## Tuning the minimum direct gap of GeSn (zinc blende) through the thickness of a hydrogen-capped film with (110) faces

For GeSn (zinc blende), the thickness of a hydrogen-capped film with (110) faces is varied until the minimum direct gap reaches 1.724 eV within 0.070 eV. Each run is a PBE calculation in GPAW. No values are stored for settings other than 4.4, 6.6, 8.8 and 11 Å.

The search opens with a run at 11 Å, which gives 0.331 eV. A first run at the edge of the range gave a value that was too low. Because settings remain on one side only, 8.8 Å is tried next. It gives 0.579 eV. Still short of the target, though in the right direction. Going on to 6.6 Å gives 0.988 eV. The change went the right way and fell short, so the search continues to 4.4 Å, where the result is 1.687 eV. This is within the tolerance, so the search ends here.